Task: find the pressure that gives Zr2HfTiO8 (P-42m) a lattice parameter a of 4.9882 Å, within 0.0030 Å. The answer comes from PBEsol calculations done in GPAW 26.7.0. Only 0, 2.5, 5, 7.5 and 10 GPa are possible as settings for the runs.

The search starts at 0 GPa. The result is 5.0365 Å.

The current result is too high, and pressure usually shortens the lattice parameters. The search therefore continues with 5 GPa, which gives 5.0031 Å.

Drawing a straight line through the last two results puts the target near 7.2 GPa. The next run is at 7.5 GPa, the nearest setting available, and gives 4.9870 Å.

This is within the tolerance. The search is complete.